Selecting from crystals of space group Amm2 by maximum zone-centre phonon frequency without LO shift

Calculations with MACE-MPA-0+D3(BJ) in MACE were run on 12 crystals of space group Amm2, one at a time, to find one whose maximum zone-centre phonon frequency without LO shift reached 820.78 cm⁻¹ within 10.00 cm⁻¹.

The mean nearest-neighbour distance of each candidate was already known from earlier calculations:

```
candidate   mean nearest-neighbour distance (Å)
CsScHf2O6                                 2.114
KHf2BiO6                                  2.139
ZnSn3O4                                   2.114
Al4AsP3                                   2.367
KYTi2O6                                   2.023
Sr2ZrHfO6                                 2.179
MgSn3O4                                   2.107
Sr2ZrSnO6                                 2.200
Ca2TaBiO6                                 2.011
KScTi2O6                                  1.974
HfTiAl4O10                                1.867
ZnSiO3                                    1.712
```

The next candidate was chosen using earlier results for crystals of space group Amm2, in which a larger mean nearest-neighbour distance mostly came with a lower maximum zone-centre phonon frequency without LO shift.

A first calculation on ZnSn3O4 gave a maximum zone-centre phonon frequency without LO shift of 494.55 cm⁻¹.

Result too low. Moved to a smaller mean nearest-neighbour distance with ZnSiO3 (1.712 Å): 959.75 cm⁻¹.

Linear estimate from the last two results: target at a mean nearest-neighbour distance of about 1.832 Å. Closest remaining candidate was HfTiAl4O10 (1.867 Å). Result: 859.07 cm⁻¹.

The last two results, joined by a straight line, placed the target near a mean nearest-neighbour distance of 1.926 Å. The nearest candidate left, KScTi2O6 at 1.974 Å, was run next and gave 814.30 cm⁻¹.

That matched the target of 820.78 cm⁻¹ within the tolerance, and the search among crystals stopped here.